## Finding the pressure that gives MgTe (wurtzite) a chosen lattice parameter a

At which pressure does the lattice parameter a of MgTe (wurtzite) reach 4.5371 Å, within 0.0070 Å? Calculations with PBE+D3(BJ) in VASP 6.6.1 answer this. Runs can only be done at 0, 1, 2, 3 and 4 GPa.

A first run at 2 GPa gives 4.4662 Å.
The current result is too low, and pressure usually shortens the lattice parameters. The search therefore continues with 1 GPa, which gives 4.5003 Å.
By a linear estimate from the last two runs, the target lies at about −0.1 GPa. The next run uses the nearest setting, 0 GPa, and gives 4.5384 Å.
This result is close enough to the target, so no further run is needed.